Which strain along [010] under uniaxial stress gives TaWMo2Se8 (Cm) a volume per atom of 19.990 Å³, within 0.020 Å³? We address this with LDA calculations in SIESTA 5.4.2. Calculations are available only at 0, +0.75, +1.5 and +2.25 %.

We begin with 0 %, which gives 19.861 Å³.
The result to date is too low. The next step follows from the fact that stretching a crystal usually gives it more volume. Setting +1.5 % gives 20.043 Å³.
The last two runs define a straight line. This line meets the target at about +1.06 %. We use +0.75 %, the nearest available setting, and obtain 19.956 Å³.
Settings +0.75 % and +1.5 % are adjacent, and their results enclose the target of 19.990 Å³. Neither is within the tolerance. The search therefore ends without a match. The nearest result is 19.956 Å³, obtained with +0.75 %. Interpolation suggests about +1.04 %.